We look for the biaxial strain in the (100) plane that brings the density of W3Mo2C5 (Cm) to 13.3 g/cm³, within 0.1 g/cm³, using PBEsol calculations in VASP. We can compute the crystal only at -1.5, -0.75, 0, +0.75 and +1.5 %.

The search opens at +1.5 % with a result of 12.7 g/cm³. The current value is too low. It is known that stretching a crystal usually lowers its density, so the search shifts to +0.75 % and finds 12.9 g/cm³. Drawing a straight line through the two latest points puts the target near −0.75 %. At −0.75 %, the nearest setting we can use, the value is 13.1 g/cm³. Fitting a straight line to the last two runs, we expect the target at about −2.25 %. The run at −1.5 %, the nearest setting, returns 13.3 g/cm³. This one is within the tolerance, and the search finishes.